## Reaching a target density in Si5SnC2 (Cm) by varying the biaxial strain in the (001) plane

Goal: a density of 3.472 g/cm³ for Si5SnC2 (Cm), within 0.007 g/cm³, by choosing the biaxial strain in the (001) plane. Method: GFN1-xTB, run in tblite 0.8.0. Runs are available only at -1.5, 0, +1.5 and +3 %.

First run: at +1.5 %, the result is 3.380 g/cm³. At this point the value is too low. A known fact helps here: stretching a crystal usually lowers its density. It points the search toward -1.5 %. The value for -1.5 % is 3.470 g/cm³. The result is close enough to 3.472 g/cm³. The search is complete after two runs.